Searching crystals that contain silicon for a target transverse speed of sound

Target: a transverse speed of sound of 4.037 km/s, within 0.070 km/s. The candidates are 10 crystals that contain silicon. Their transverse speed of sound is calculated one by one with SevenNet-l3i5 in SevenNet 0.13.0. The mean nearest-neighbour distance of every candidate is known from earlier calculations. It is listed below.

| candidate | structure | mean nearest-neighbour distance (Å) |
|---|---|---|
| VCoSi | half-Heusler | 2.3589 |
| SiGe | Imm2 | 2.4088 |
| SiGe2Sn3 | P3m1 | 2.6086 |
| MgZn2SiO5 | P4/nmm | 1.8202 |
| VRuSi | half-Heusler | 2.4625 |
| Ti4Ni4Si3Ge | Pm | 2.4103 |
| SiO2 | P3_221 | 1.6254 |
| NbSi2C3 | Imm2 | 1.9286 |
| Si9C | I-4m2 | 2.2561 |
| HfTaSi | Pnma | 2.6541 |

The candidates are crystals that contain silicon. For such crystals that contain silicon, earlier results link a larger mean nearest-neighbour distance with a lower transverse speed of sound in most cases. The choice relies on this link.

The search starts with SiGe. The result is 3.184 km/s.

The result is below the target. So a crystal with a smaller mean nearest-neighbour distance comes next: NbSi2C3, at 1.9286 Å. It yields 3.915 km/s.

The last two results define a straight line. It reaches the target at a mean nearest-neighbour distance of roughly 1.8485 Å. MgZn2SiO5, at 1.8202 Å, is the nearest remaining crystal. It yields 3.451 km/s.

With MgZn2SiO5, the result drifted away from the target. So the mean nearest-neighbour distance is only a rough guide. The search goes on. We need a higher value and turn to SiO2, with a smaller mean nearest-neighbour distance of 1.6254 Å. It returns 4.053 km/s.

That is the crystal looked for. No further candidates are needed.